I searched for the strain along [1-100] under uniaxial stress at which the minimum direct gap of MoN2 (P6_3/mmc) is 1.42 eV, give or take 0.01 eV, using RS-DDH in VASP. Relaxation of the structures was done earlier, with r2SCAN. For the setting itself, the options are limited to 0, +0.8, +1.6 and +2.4 %.

Starting at 0 %, the calculation gave 1.49 eV. After the first result came back too high at an end of the range, the search could only go one way. +0.8 % was next in line and returned 1.45 eV. Going by a straight line through the last two points, about +1.40 % should hit the target. The nearest setting, +1.6 %, gave 1.42 eV. That was close enough, so the search ended after three runs.